Search among crystals that contain oxygen for a given minimum direct gap

Which of the 16 crystals that contain oxygen has a minimum direct gap of 1.89 eV, within 0.10 eV, is found by calculating candidates in turn with r2SCAN+rVV10 in VASP 6.6.1. Before these calculations, the structures were relaxed with HSE06.

For each candidate, the mean atomic mass is already available:

| candidate | structure | mean atomic mass (u) |
|---|---|---|
| Sr3CaO4 | Pm-3m | 45.87 |
| ScTaPb2O6 | Fm-3m | 73.63 |
| SrPbO2 | P-3m1 | 81.70 |
| BaSrO2 | P-3m1 | 64.24 |
| SrTiO3 | I4/mcm | 36.70 |
| Ta3NbO10 | Cm | 56.84 |
| Ta2O5 | Cmmm | 63.13 |
| LaAlAu2O4 | C2/m | 77.98 |
| WO3 | P6/mmm | 57.96 |
| ScTaPb2O6 | P2_1/c | 73.63 |
| LaInAu2O4 | C2/m | 88.96 |
| Sr3PbO4 | Pm-3m | 66.76 |
| BaMoO4 | I4_1/a | 49.55 |
| LaScAu2O4 | C2/m | 80.23 |
| Li2O | Pnma | 9.96 |
| SrCaO2 | P-3m1 | 39.92 |

Among crystals that contain oxygen, a higher mean atomic mass has mostly gone with a smaller minimum direct gap in earlier results. The search uses this as a guide. The search begins with Ta2O5, which gives 3.33 eV. The value is above the target. The next candidate, SrPbO2, has a higher mean atomic mass of 81.70 u and yields 1.18 eV. To raise the result, ScTaPb2O6 (Fm-3m) is taken next, with a lower mean atomic mass of 73.63 u. It gives 3.01 eV. Fitting a straight line to the last two results gives a mean atomic mass of roughly 78.57 u. Of those left, LaAlAu2O4 (77.98 u) is nearest, and its value is 1.88 eV. This is the crystal that was looked for. The search took four runs.